# Crystals that contain fluorine screened for a given volume per atom

This search went through 10 crystals that contain fluorine to find one with a volume per atom of 15.80 Å³, within 0.50 Å³, with the volume per atom obtained for each candidate in turn from PBE calculations in the unnamed code.

The table below gives the mean atomic mass of every candidate, which was known beforehand.

```
candidate            structure  mean atomic mass (u)
CsPbF3        cubic perovskite                  79.4
TiF3                 ReO3 type                  26.2
ZnPb2F6                 I4/mmm                  66.0
AlF3                      R-3c                  21.0
RbBe2BO3F2                 R32                  22.3
Sn2Pb2N3F3                Pmmm                  75.1
Hg2SnF6                  P-31m                  70.4
K2PtF6                   P-3m1                  43.0
Li2F                 CdI2 type                  11.0
Ba2Cd2BiAsF2              P4mm                 102.7
```

We used a trend seen in earlier results for crystals that contain fluorine: a higher mean atomic mass mostly went with a larger volume per atom. The calculation for the first candidate, Ba2Cd2BiAsF2, gave 25.81 Å³. Because the last result was too high, K2PtF6, with a lower mean atomic mass of 43.0 u, was calculated next and gave 16.08 Å³. This crystal met the requirement, and no further candidates were checked.